Which of 12 crystals of four elements has a volume per atom of 21.2 Å³, within 0.7 Å³? We calculate the volume per atom for one candidate at a time, with PBE in VASP 6.6.1.

One property is known from the start: the mean atomic mass. The table lists it for every candidate.

```
candidate	structure	mean atomic mass (u)
K6TaNbSe16	C2	74
Cd2Sn2TeS3	Pmmm	86
MgAlInS4	Imma	42
LaYAl2O6	P4/mmm	38
Ba2ZrHfTe6	P-3m1	131
Ba2Co4AsP3	Amm2	68
ErNi6Si2Ge4	P6/mmm	67
LiLaSnP2	Pmmm	65
Sn4Te2SeS	P2/m	105
MgPb4Se4S	I4mm	120
Na3LiBr3Cl	R3m	44
ZrTiS3O	Amm2	42
```

Earlier results give a useful hint, at least for crystals of four elements. The mean atomic masses and volumes per atom mostly move together. So a candidate with a higher mean atomic mass likely has a larger volume per atom.

1. The search begins with Cd2Sn2TeS3. The calculation gives 24.8 Å³.
2. To bring the value down, we need a lower mean atomic mass. K6TaNbSe16 has 74 u and gives 31.8 Å³.
3. The rule of thumb fails for K6TaNbSe16. Its result lies further off. Clearly the mean atomic mass is not the only factor, so the search goes on. To bring the value down, we need a lower mean atomic mass. LaYAl2O6 has 38 u and gives 10.7 Å³.
4. A straight line through the last two results puts the target at a mean atomic mass of about 56 u. Of the crystals left, LiLaSnP2 comes closest, at 65 u. It gives 21.3 Å³.

That matches the target of 21.2 Å³. The search ends here, after four runs.